The pressure that gives K2ReCl2F4 (P4/mmm) a chosen volume per atom

The task is to find the pressure that brings the volume per atom of K2ReCl2F4 (P4/mmm) to 19.0 Å³, within 0.2 Å³. Each run uses SevenNet-l3i5 in SevenNet. Only the settings 0, 1.5, 3 and 4.5 GPa are available for this search.

The first run, at 4.5 GPa, gives 17.8 Å³. So far the result is too low, and pressure lowers the volume per atom. The next run therefore uses 1.5 GPa and yields 20.2 Å³. A straight line through the two latest results meets the target near 3.0 GPa. The closest available setting is 3 GPa, which gives 19.0 Å³. This result is close enough to 19.0 Å³, and the search ends after three runs.